# Looking for the right longitudinal speed of sound among crystals of two elements

Here we have 14 crystals of two elements, and we want the one whose longitudinal speed of sound is 6.099 km/s, within 0.100 km/s. We'll compute longitudinal speed of sound candidate by candidate with optB88-vdW in SIESTA. Here is the mean nearest-neighbour distance of each candidate, from earlier calculations:

```
candidate           mean nearest-neighbour distance (Å)
NbP (I4_1md)                                       2.56
FeCo (CsCl type)                                   2.46
ZnSe (R3m)                                         2.47
NiSi (Pmmn)                                        2.37
CdS (rock salt)                                    2.75
ZrO2 (P4_2/nmc)                                    2.09
HfTe2 (Pa-3)                                       2.92
NiSn (CsCl type)                                   2.77
LiMg (CsCl type)                                   2.97
HgTe (P3_121)                                      2.82
YS (rock salt)                                     2.77
LaAg (CsCl type)                                   3.29
CoPt3 (Cu3Au type)                                 2.75
Al3Rh (Cu3Au type)                                 2.76
```

Here's a helpful pattern: among crystals of two elements, the mean nearest-neighbour distance and the longitudinal speed of sound tend to move in opposite directions. A larger mean nearest-neighbour distance mostly means a lower longitudinal speed of sound.

1. Our first calculation is for NiSn, and it gives 3.915 km/s.
2. Too low. Next is FeCo, whose mean nearest-neighbour distance is smaller at 2.46 Å, and it gives 5.852 km/s.
3. A linear estimate from the last two runs points to a mean nearest-neighbour distance of around 2.42 Å. So next is NiSi, at 2.37 Å, and the result is 6.049 km/s.

So the search stops here: this crystal is the one, found after three runs.